The question is which strain along [001] under uniaxial stress gives Ba2TiSnO6 (P4/mmm) a volume per atom of 13.62 Å³, to within 0.02 Å³. I answered it with PBE calculations in VASP. Runs are only available at -2.4, -1.2, 0, +1.2 and +2.4 %.

First run at 0 %, result 13.79 Å³. Since stretching a crystal usually gives it more volume and the value so far is too high, -2.4 % is the next setting to try. It gives 13.62 Å³. This is within the tolerance, and the search is done.